To establish the biaxial strain in its plane that gives HfSn2Se6 (single layer) an ionisation energy of 5.754 eV, within 0.009 eV, a series of PBEsol calculations is run in VASP. Calculations are available only at -0.75, 0, +0.75 and +1.5 %.

Starting at 0 %, the calculation gives 5.818 eV. Since the result exceeds the target and the direction of the dependence is not yet known, a further run follows at +1.5 %. The result there is 5.940 eV. A straight line through the last two runs reaches the target at about −0.79 %. The nearest available setting lies at −0.75 %, where the result is 5.752 eV. The result meets the target of 5.754 eV within the tolerance, so the search stops after three runs.